Effective hole mass of TiSiGeO6 (P2) as a function of strain along [001] under uniaxial stress

The strain along [001] under uniaxial stress at which the effective hole mass of TiSiGeO6 (P2) reaches 2.349 mₑ, within 0.010 mₑ, is sought by calculations with PBEsol in VASP. Runs are possible only at the following settings: -3.6, -2.4, -1.2 and 0 %.

A value of 2.380 mₑ results from the initial run at −2.4 %. A second run at −1.2 % is needed, because the first value is too high and one run gives no direction. It yields 2.450 mₑ. As the result moved away from the target, the next run is placed on the other side, at −3.6 %, where 2.328 mₑ is obtained. No setting gives a result within the tolerance. The target of 2.349 mₑ lies between the results for the neighbouring settings −3.6 % and −2.4 %, but neither is close enough. The closest is −3.6 %, with 2.328 mₑ. A straight line between the two results reaches 2.349 mₑ at about −3.1 %.